At which strain along [0001] under uniaxial stress does the volume per atom of AlB2P3 (P3m1) come to 14.50 Å³, within 0.01 Å³? Calculations with PBE in VASP answer this. Runs are possible at -1, -0.5, 0, +0.5 and +1 % and at no other setting.

We start at +0.5 %, which gives 14.60 Å³. The value so far is too high. Since stretching a crystal usually gives it more volume, the next run moves to -0.5 %, which gives 14.50 Å³. The value falls within the tolerance of the target, which completes the search in two runs.